At which biaxial strain in the (010) plane does the mean nearest-neighbour distance of HfTi3Si3Ge (Pm) attain 2.5547 Å, within a tolerance of 0.0009 Å? This question is addressed by PBE calculations in CP2K. The set of settings at which runs were possible comprises 0, +1.2, +2.4 and +3.6 % and no others.

An initial calculation at 0 % yields 2.5443 Å. The value obtained so far is too low. Since stretching a crystal usually moves its atoms apart, the next run used +2.4 %, which gave 2.5553 Å.

This value lies within the tolerance, and the search therefore ends after two runs. Between the runs, a value of exactly 2.5547 Å is expected near +2.27 %.